Calculations with PBE in GPAW are used to determine the share of S replaced by Se at which the band gap of HfS2 (single layer) equals 1.32 eV, within a tolerance of 0.03 eV. Each run must use one of the following settings: 0, 25, 50, 75 and 100 %.

We begin at 100 % and obtain 0.62 eV. An extreme setting was tried first. Its result falls short of the target, which leaves settings on one side only. Next: 50 %, with 0.68 eV.

Since the previous step did not go far enough, the search continues at 25 %, with the result 0.94 eV. The result approached the target but did not reach it. The next run, at 0 %, gives 1.30 eV. This agrees with the target of 1.32 eV within the tolerance, which concludes the search after four runs.

The runs described in this section are listed below in chronological order.

| share replaced (%) | band gap (eV) |
|---|---|
| 100 | 0.62 |
| 50 | 0.68 |
| 25 | 0.94 |
| 0 | 1.30 |